Calculations with LDA in VASP, one candidate at a time, should find which of 11 films with (010) faces has an ionisation energy of 4.79 eV within 0.10 eV. PBEsol provides the relaxed crystal structures that these calculations start from. The following table collects the band gap of the candidates, as earlier calculations give it.

```
candidate	crystal structure	film	band gap (eV)
HfSnO4(010)	Cmmm	10.2 Å	1.259
Ge2BiSbTe5(010)	Cm	12.1 Å	0.491
Pb3SeS2(010)	Immm	12.0 Å	0.953
GePbSeS(010)	Pmn2_1	11.5 Å	0.607
Pb5SeS4(010)	Immm	11.9 Å	0.973
Y2Sc2InN5(010)	Immm	9.3 Å	0.648
AlAgSeS(010)	Cc	12.2 Å	1.641
Cd5Te4Se(010)	R3m	4.5 Å	1.862
Ge2TeS(010)	Cm	9.9 Å	0.544
Si2GeN4(010)	P2_1/m	7.4 Å	1.024
SnSiO4(010)	Cmmm	12.9 Å	1.498
```

Earlier results for films with (010) faces show that those with a larger band gap mostly have a higher ionisation energy, and this guides the choice of the next candidate.

A first calculation for Cd5Te4Se(010) yields 5.61 eV. Since the value is too high, we choose SnSiO4(010), with a smaller band gap of 1.498 eV. The calculation gives 7.60 eV. Here the rule of thumb fails: SnSiO4(010) moves away from the target, which shows that the band gap is only part of the picture. A smaller band gap should bring the value down, so we try Ge2BiSbTe5(010) (0.491 eV) and find 4.78 eV. With this result, the search has found the crystal it needs.